**Search across crystals of three elements for a given minimum direct gap**

Which of the 13 crystals of three elements has a minimum direct gap of 4.080 eV, to within 0.070 eV? The minimum direct gap is calculated for one candidate at a time with PBE+D3(BJ) in SIESTA 5.4.2. The geometries used here were obtained from an earlier relaxation with PBEsol.

For all candidates, the mean atomic mass is available in advance:

| candidate | structure | mean atomic mass (u) |
|---|---|---|
| Ga3InP4 | P-4m2 | 55.99 |
| Al4Bi2O9 | Pbam | 44.66 |
| Cd2SeS | P3m1 | 83.96 |
| Al5As2P3 | Imm2 | 37.77 |
| Ga3AlN4 | P3m1 | 36.52 |
| Li8SnO6 | R-3 | 18.01 |
| MgCdSe2 | I-42d | 73.66 |
| Na4GeO4 | P-1 | 25.40 |
| MgCdTe2 | P3m1 | 97.98 |
| Na2GeO2 | P2_12_12_1 | 30.12 |
| Si3Ge3N8 | R-3m | 29.59 |
| Mg3Zn5O8 | P3m1 | 32.99 |
| MgZnO2 | R3m | 30.42 |

For crystals of three elements, earlier calculations indicate that a smaller minimum direct gap mostly accompanies a higher mean atomic mass. The candidates are ranked accordingly.

For the first candidate, Al4Bi2O9, the result is 2.717 eV.

Since the value is too low, Li8SnO6 is tried next because of its lower mean atomic mass of 18.01 u. Its result is 4.049 eV.

This crystal meets the target of 4.080 eV, which concludes the search after two runs.